We want to find the share of S replaced by Se at which TaSnS4 (single layer) has a lattice parameter a of 3.6381 Å, within 0.0090 Å. The runs are done with r2SCAN, using VASP 6.6.1. The calculations are limited to a fixed set of settings, namely 0, 25, 62.5, 87.5 and 100 %, and no values in between are available.

The first calculation is done at 87.5 %. It gives 3.6615 Å. That is too high, and from one run we cannot tell which way to go. So we try 25 % as well, which gives 3.5633 Å. The straight line through the two most recent results crosses the target close to 73 %. So we run at 62.5 %, the nearest setting, and get 3.6173 Å. No available setting meets the tolerance. The target of 3.6381 Å lies between the results for the neighbouring settings 62.5 % and 87.5 %, yet both miss it by too much. The nearest is 62.5 %, with 3.6173 Å, and linear interpolation places the target at roughly 74 %.